**Searching crystals of two elements for a wanted effective electron mass**

Here we ask which of 16 crystals of two elements comes within 0.02 mₑ of an effective electron mass of 0.16 mₑ. Calculations with WC in FLEUR MaX-R8.1 are run for one candidate after another. All calculations start from crystal structures relaxed with PBEsol. From earlier calculations, we already know the minimum direct gap of each candidate. The table below lists these values.

```
candidate,minimum direct gap (eV)
BaO2 (I4/mmm),2.12
HfO2 (rutile),3.94
CsBr (CsCl type),4.45
MgO (wurtzite),3.37
KCl (rock salt),5.22
NaH (rock salt),4.57
MgTe (wurtzite),2.38
Al4C3 (R-3m),1.97
LiH (rock salt),2.81
GaN (wurtzite),1.88
NaBr (rock salt),4.08
AlH3 (R-3c),2.57
GaAs (zinc blende),0.36
MgSe (wurtzite),2.50
Na3Sb (P6_3/mmc),0.44
MgS (wurtzite),3.30
```

When choosing among crystals of two elements, it helps that a larger minimum direct gap has mostly gone with a larger effective electron mass in earlier results for such crystals. We let this guide the search.

We begin with KCl, which gives 0.44 mₑ. We are too high, which points to a crystal with a smaller minimum direct gap. With 2.81 eV, LiH fits, and it gives 0.28 mₑ. From a straight line through the previous two results, the target should sit at a minimum direct gap near 1.00 eV. The best match left is Na3Sb, whose minimum direct gap is 0.44 eV, and it gives 0.07 mₑ. Drawing a straight line through the last two results, we expect the target near a minimum direct gap of 1.46 eV. The closest remaining candidate is GaN, at 1.88 eV, which gives 0.17 mₑ. This is the crystal we were looking for.